## Biaxial strain in the (0001) plane as a handle on the volume per atom of HfCo6Ge6 (P6/mmm)

For HfCo6Ge6 (P6/mmm), the task is to tune the biaxial strain in the (0001) plane until the volume per atom is 13.17 Å³ to within 0.05 Å³. The calculations were done with PBEsol in VASP. We can only run at -2.4, -1.2, 0, +1.2 and +2.4 %, which means the closest match among those is the best we can report.

First run: +1.2 %, giving 12.92 Å³. The current value is too low, and stretching a crystal usually gives it more volume. That makes +2.4 % the sensible next step. It gave 13.14 Å³. This one is inside the tolerance, which ends the search.